Problem: which of 12 crystals that contain germanium has an estimated Vickers hardness of 18.11 GPa, within 0.90 GPa? The estimated Vickers hardness is calculated with PET-OMat-S+D3(BJ) in UPET 0.3.1, one candidate at a time.

Earlier calculations give the following values of bulk modulus for the candidates.

```
candidate   structure  bulk modulus (GPa)
SiGe5N8           I-4               200.4
Si3Ge3N8           C2               224.0
Si3Ge3N8         R-3m               265.8
Si3Ge6Sn5         R3m                50.8
Si3Ge3N8           R3               224.2
Si4GeSnN8          Pm               183.8
Ge3N4           I-43d               186.6
Ge3Sn3N8         Imm2               186.3
SiGe5N8          R-3m               227.0
Si3Ge2SnN8         Pm               150.4
Ge3Sn3N8           R3               120.2
Si6GeSn5         P3m1                47.5
```

For crystals that contain germanium, earlier results suggest that a higher bulk modulus mostly comes with a higher estimated Vickers hardness. The candidates are picked with this in mind.

The search begins with SiGe5N8 (I-4), which gives 16.23 GPa. Below the target: a higher bulk modulus is needed, and Si3Ge3N8 (R3), at 224.2 GPa, gives 18.33 GPa. Here the crystal meets the target of 18.11 GPa, and no further candidates need checking.